PBE calculations in ABINIT 10.8.3 are used to find the share of Sc replaced by In at which the mean nearest-neighbour distance of ScN (zinc blende) equals 2.1314 Å to within 0.0030 Å. Runs are available at 0, 25, 50, 75 and 100 % and at no other settings.

At 100 %, the starting point, the calculation yields 2.1867 Å. With the first run at a limit of the range and its value too high, the remaining choices all lie on one side. The run at 50 % yields 2.1318 Å. With this result inside the tolerance, we stop after two runs.